We look for the strain along [110] under uniaxial stress at which the transverse strain of Rb2SnCl6 (Fm-3m) reaches 0.8 %, within 0.1 %, and answer this with PBEsol calculations in the unnamed code. We restrict the search to -3, -1.5, +1.5 and +3 %, since the setup allows runs at these settings only.

The first run, at -1.5 %, gives 0.4 %. The last run leaves the value too low. It is known that a crystal that is stretched in one direction usually shrinks across it. Accordingly, the next run takes -3 %, giving 0.8 %. This is within the tolerance, so the search ends.